Which of 10 crystals of space group P-42m has a mean nearest-neighbour distance of 1.94 Å, within 0.03 Å? To find out, the mean nearest-neighbour distance is calculated with SevenNet-0+D3(BJ) in SevenNet 0.13.0, one candidate at a time.

What is known beforehand is the mean atomic mass of each crystal, listed in the table below.

```
candidate      mean atomic mass (u)
YAl2GaN4                      33.58
Y2GaInN4                      52.30
Zr3HfO8                       48.35
ZrHf3Se8                     104.87
ZrHf3O8                       62.89
ScAl2GaN4                     28.08
Zr3HfSe8                      90.33
LaScAl4Bi2O12                 45.09
Al2GaInN4                     36.82
ZrHf3S8                       73.60
```

Earlier results for crystals of space group P-42m offer a useful guide: among them, a higher mean atomic mass mostly goes with a larger mean nearest-neighbour distance. That pattern shapes the choice of which candidate to try.

To start with, Zr3HfO8 is calculated and gives 2.08 Å. Being too high, the result points towards a lower mean atomic mass, so Al2GaInN4 is tried next. Its mean atomic mass is 36.82 u, and it yields 1.95 Å. This is within the tolerance of the target value, so this crystal is the answer.